## Finding the biaxial strain in the (001) plane that sets the volume per atom of Ni3RuSiGe3 (Pm)

For Ni3RuSiGe3 (Pm), the biaxial strain in the (001) plane is changed until the volume per atom is 12.84 Å³, within 0.03 Å³. All runs are done with PBEsol in VASP. Only the values -2.4, -1.2, 0, +1.2 and +2.4 % can be sampled in the calculations.

The search begins at 0 %, which gives 13.17 Å³. The value so far is too high. We know that stretching a crystal usually gives it more volume. The next run therefore used −1.2 %. It gave 13.01 Å³.

A linear estimate from the last two runs puts the target near −2.5 %. The closest setting is −2.4 %. It gives 12.85 Å³. This is within the tolerance of the target. The search ends here.